Matching a target elastic constant C13 within a set of crystals that contain platinum

Objective: one of 15 crystals that contain platinum with an elastic constant C13 of 173 GPa, to within 7 GPa. Method: PBEsol in Quantum ESPRESSO, one candidate per run.

From earlier calculations, the candidates have the following formation energies:

```
candidate            formation energy (eV/atom)
PtS (P4_2/mmc)                           −0.468
Ti2Pt2SiGe (P-4m2)                       −0.942
AlCuPt2 (P4/mmm)                         −0.708
NaPt2S3 (R-3m)                           −0.645
FeNiPt2 (P4/mmm)                         −0.201
Al4CoPtRu2 (P4/mmm)                      −0.741
TiAl2Pt (P4/mmm)                         −0.709
VPt (P4/mmm)                             −0.583
Ti2Pt2SiGe (R3m)                         −0.941
Sc3Al3Ga2Pt (P-62m)                      −0.875
PdPt (P4/mmm)                            −0.028
ZnNiPt2 (P4/mmm)                         −0.305
K2PtCl4 (P4/mmm)                         −1.389
Co3PtSi4 (R3)                            −0.595
Al2PtRh (P4/mmm)                         −1.003
```

The selection is guided by earlier results for crystals that contain platinum: in these, formation energy and elastic constant C13 mostly increase together.

Starting with Al2PtRh, the elastic constant C13 is 161 GPa. The value falls short of the target. Ti2Pt2SiGe (R3m), whose formation energy is higher at −0.941 eV/atom, is calculated next. It gives 113 GPa. The rule of thumb fails for Ti2Pt2SiGe (R3m), showing that formation energy is an incomplete guide. Further candidates are evaluated. Since the value is too low, the next candidate should have a higher formation energy. Co3PtSi4, with −0.595 eV/atom, gives 171 GPa. Co3PtSi4 meets the target with 171 GPa (target 173 GPa), after three runs.